## Finding the biaxial strain in the (10-10) plane at which Sc (hcp) attains a chosen density of states near the Fermi level

Using PBEsol in Elk, I searched for the biaxial strain in the (10-10) plane at which the calculated density of states near the Fermi level of Sc (hcp) equals 2.115 states/eV per atom to within 0.006 states/eV per atom. The structures used here had been relaxed with r2SCAN in advance. Calculations can be carried out only at the following settings: 0, +0.75, +1.5 and +2.25 %.

I began at 0 % and obtained 2.035 states/eV per atom. My first run, at an end of the range of settings, fell short of the target. With every remaining setting on one side of it, I continued with +0.75 % and obtained 2.073 states/eV per atom. A linear estimate from the last two runs places the target near +1.58 %. I therefore ran at +1.5 %, the closest setting available, and obtained 2.115 states/eV per atom. With this value inside the tolerance, I stopped the search after three runs in total.

For reference, I give every run in the following table, in the order in which it was performed.

| strain (%) | DOS within 0.2 eV of the Fermi level (states/eV per atom) |
|---|---|
| 0 | 2.035 |
| 0.75 | 2.073 |
| 1.5 | 2.115 |